This entry searches 13 crystals that contain lithium for a Young's modulus of 28.8 GPa within 5.0 GPa, calculating one candidate at a time by MACE-MPA-0+D3(BJ) in MACE.

For each candidate, the table gives its mean nearest-neighbour distance from earlier calculations.

| candidate | structure | mean nearest-neighbour distance (Å) |
|---|---|---|
| Li2AlGaO4 | Pc | 1.847 |
| Li2SnS2O | P1 | 2.115 |
| Li2SnS3 | Cmc2_1 | 2.376 |
| LiGa2AgSe4 | I-4 | 2.461 |
| Li7Cu2N3 | R-3m | 1.964 |
| CsLiTa2O6 | Fm-3m | 2.187 |
| Rb2LiFeF6 | P-3m1 | 2.188 |
| LiMg2AlSe4 | I-42m | 2.456 |
| Li4Sn2S5O | Cm | 2.240 |
| KNaLi2Te2 | Pmma | 2.934 |
| LiBiI4 | C2/m | 3.004 |
| LiHO | R3m | 1.317 |
| LiTaNbAgO6 | R3 | 1.988 |

In earlier results for crystals that contain lithium, crystals with a larger mean nearest-neighbour distance mostly had a lower Young's modulus. I rely on this when picking the next candidate.

A first calculation, for LiHO, gives a Young's modulus of 81.6 GPa. To bring the value down I take Li2AlGaO4, whose mean nearest-neighbour distance of 1.847 Å is larger. It yields 136.8 GPa. This goes against the rule: Li2AlGaO4 lies further from the target than before. So mean nearest-neighbour distance alone does not settle the matter, and I continue. To bring the value down I take LiGa2AgSe4, whose mean nearest-neighbour distance of 2.461 Å is larger. It yields 41.2 GPa. That is too high, so I turn to a crystal with a larger mean nearest-neighbour distance: KNaLi2Te2, whose mean nearest-neighbour distance is 2.934 Å. It gives 30.2 GPa. So this is the crystal the search was meant to find.